### Search among crystals that contain carbon for a target shear modulus

The search concerns 12 crystals that contain carbon, of which one with a shear modulus of 75.3 GPa (within 4.0 GPa) is wanted. Each shear modulus is calculated separately with PET-MAD-S 1.6 in UPET 0.3.1.

The candidates are listed below together with their formation energy, taken from earlier calculations.

| candidate | structure | formation energy (eV/atom) |
|---|---|---|
| Hf3Al2WC2 | P3m1 | −0.609 |
| LaRuC | P4/nmm | −0.092 |
| LiBC5 | Amm2 | −0.216 |
| ZrHf5C6 | C2/m | −1.110 |
| Ti2NbCN2 | Imm2 | −1.492 |
| Hf4Al2CN | P-3m1 | −0.982 |
| Y2Hf3PC4 | R3m | −0.921 |
| TaNb3WC5 | R3m | −0.526 |
| TiNb5W2C4 | Pm | −0.525 |
| Hf3TiAl2C2 | P-3m1 | −0.786 |
| SrTa3C6 | R3m | −0.023 |
| Zr3HfNbC3N2 | Imm2 | −1.382 |

Earlier results for crystals that contain carbon show that a higher formation energy mostly goes with a lower shear modulus. This is used to guide the choice.

The first candidate is SrTa3C6, for which a shear modulus of 37.9 GPa is obtained. This is too low, so a crystal with a lower formation energy is taken next: TaNb3WC5, with −0.526 eV/atom. It gives 133.5 GPa. A straight line through the last two results places the target at a formation energy of about −0.220 eV/atom. Of the remaining candidates, LiBC5 comes nearest (−0.216 eV/atom) and gives 94.4 GPa. The last two results, joined by a straight line, suggest a formation energy of about −0.065 eV/atom. Among those left, LaRuC (−0.092 eV/atom) is closest, and it gives 48.0 GPa. The search ends without a match. The formation energy of the wanted crystal is placed between −0.216 eV/atom and −0.092 eV/atom by the results so far and by the rule that guided the search. None of the candidates not yet tried lies in that range. Closest was LiBC5, at 94.4 GPa.